Calculations with PBE+D3(BJ) in GPAW are used to search 12 crystals that contain selenium for one with a maximum zone-centre phonon frequency without LO shift of 268 cm⁻¹, within 4 cm⁻¹. Only one candidate is calculated at a time. Earlier calculations give the mean nearest-neighbour distance of the candidates, which is tabulated below.

| candidate | structure | mean nearest-neighbour distance (Å) |
|---|---|---|
| In2SeS | C2/m | 2.6052 |
| MoSe2 | P6_3/mmc | 2.5256 |
| HfSeS | P2_1/m | 2.5773 |
| Ga2SeS | P-6m2 | 2.4174 |
| Mo2TeSe2S | P3m1 | 2.5200 |
| Hf3SeS5 | P31m | 2.5512 |
| TiSnSe2S2 | P2/m | 2.5265 |
| Ga3InTe2Se2 | P3m1 | 2.5795 |
| ReSeS | P-3m1 | 2.4331 |
| GaAgTeSe | P-6m2 | 2.5343 |
| NbSe2 | P6_3/mmc | 2.5897 |
| Zn2SeS | P-4m2 | 2.3661 |

Earlier results for crystals that contain selenium show that those with a larger mean nearest-neighbour distance mostly have a lower maximum zone-centre phonon frequency without LO shift. This is used to guide the choice of the next candidate.

The first candidate is NbSe2, and its maximum zone-centre phonon frequency without LO shift is found to be 302 cm⁻¹. A value above the target calls for a crystal with a larger mean nearest-neighbour distance. The choice falls on In2SeS (2.6052 Å), which yields 265 cm⁻¹. The crystal sought has thus been found, after two runs.